The aim is to find, among 16 crystals of space group P-62m, one with a density of 7.6 g/cm³, within a tolerance of 0.3 g/cm³. The calculations use r2SCAN in VASP and are done one candidate at a time. The table below gives the mean atomic mass of every candidate, which is known beforehand.

```
candidate   mean atomic mass (u)
ZrWSi                     101.05
Hf3Cu4As2                 104.39
YMgPt                     102.76
Ba3Sr2CaO6                 60.28
Ta2RuN3                    84.17
CaAgP                      59.64
Y3CrO6                     41.47
Y3CoO6                     42.16
Ta6NiGe2                  143.29
Hf3WMo2N6                  82.94
MnFeAs                     61.90
HfRuSi                    102.55
ZrO                        53.61
Mg4PCl5                    30.54
La2Zn6Ge3                  80.73
ZrAlNi                     58.97
```

Earlier results for crystals of space group P-62m show that those with a higher mean atomic mass mostly have a higher density. This guides the choice of the next candidate.

First we calculate Hf3WMo2N6, which gives 12.8 g/cm³. The result lies above the target, so the search moves to a lower mean atomic mass. Y3CoO6, at 42.16 u, gives 4.2 g/cm³. A straight line through the two latest results meets the target at a mean atomic mass of about 58.28 u, so the next candidate is ZrAlNi, at 58.97 u. It yields 6.2 g/cm³. Drawing a straight line through the last two results, we expect the target near a mean atomic mass of 70.74 u. MnFeAs, with 61.90 u, is the nearest remaining candidate and gives 7.8 g/cm³. The search therefore ends with this crystal.